### Share of Cs replaced by Rb required for a given mean nearest-neighbour distance of Cs2IBr (P4/mmm)

Question: at which share of Cs replaced by Rb does the mean nearest-neighbour distance of Cs2IBr (P4/mmm) reach 3.6889 Å, within 0.0070 Å? Calculations with PBEsol in VASP 6.6.1 are used to answer it. The available settings are restricted to 0, 25, 50, 75 and 100 %.

At 0 %, the first calculation yields 3.7618 Å. Because the starting setting lies at the edge of the range and its result is too high, the remaining settings all lie on one side. Of these, 50 % is run next and yields 3.6934 Å. With this result inside the tolerance of the target, the search is complete.